Search among crystals of two elements for a target volume per atom

The question is which of 14 crystals of two elements has a volume per atom of 7.69 Å³, within 0.50 Å³. The volume per atom is calculated with PBEsol+D4 in VASP, one candidate at a time. For each candidate, the mean atomic mass is already known. It is given below.

```
candidate             mean atomic mass (u)
CO2 (I-42d)                           14.7
WGe (rock salt)                      128.2
MnSb (NiAs type)                      88.3
Al2Pt (antifluorite)                  83.0
Li2O (antifluorite)                   10.0
SnO2 (P4_2/mnm)                       50.2
SiTe (P6/mmm)                         77.8
PtSe2 (CdI2 type)                    117.7
ZnO (wurtzite)                        40.7
BN (zinc blende)                      12.4
MgO (rock salt)                       20.2
Cu3Au (Cu3Au type)                    96.9
WSi2 (P6_222)                         80.0
La2O3 (P-3m1)                         65.2
```

Earlier results for crystals of two elements show a trend. Those with a higher mean atomic mass mostly have a larger volume per atom. This guides the choice of candidates. Run 1: Cu3Au. Result: 12.55 Å³. The value lies above the target. So the next candidate should have a lower mean atomic mass. La2O3 is chosen, at 65.2 u. Its result is 15.69 Å³. Against expectation, La2O3 moved the result away from the target. The mean atomic mass does not explain everything. Since the value is too high, Li2O follows. Its mean atomic mass of 10.0 u is lower. The calculation gives 7.94 Å³. This crystal is the one sought. The search ends after three runs.